The density of states near the Fermi level of TiC (rock salt) should come to 0.31 states/eV per atom, within 0.01 states/eV per atom. The question is which share of C replaced by N achieves this. Runs with PBEsol in VASP 6.6.1 are used to find out. The search is limited to 0, 25, 50, 75 and 100 %. Runs cannot be made at any other setting.

The search starts at 0 %. The result is 0.16 states/eV per atom. No setting lies past the one used first. That first value was too low. The search can therefore move in one direction only. It moves to 50 %, which gives 0.31 states/eV per atom. The result meets the target of 0.31 states/eV per atom within the tolerance. The search stops after two runs.